**Finding the pressure that gives CaSnO3 (R3m) a chosen minimum direct gap**

Calculations with HSE06@PBE, run in GPAW, can tell us at which pressure the minimum direct gap of CaSnO3 (R3m) comes to 5.0 eV, within a tolerance of 0.1 eV. These calculations start from structures that had already been relaxed, using LDA rather than the method applied here. The calculations can only be carried out at a fixed set of settings, namely 0, 4, 8 and 16 GPa.

The search opens at 0 GPa, with a result of 4.6 eV. The first run already used a setting at one end of the available range, and its result came out too low. That leaves only settings on one side to try, so the next run uses 8 GPa. It gives 5.3 eV.

If the result changed in a straight line, the target would lie at about 4.6 GPa. The run at 4 GPa, the nearest available setting, gives 5.0 eV. The target of 5.0 eV has now been reached closely enough, and the search finishes after three runs.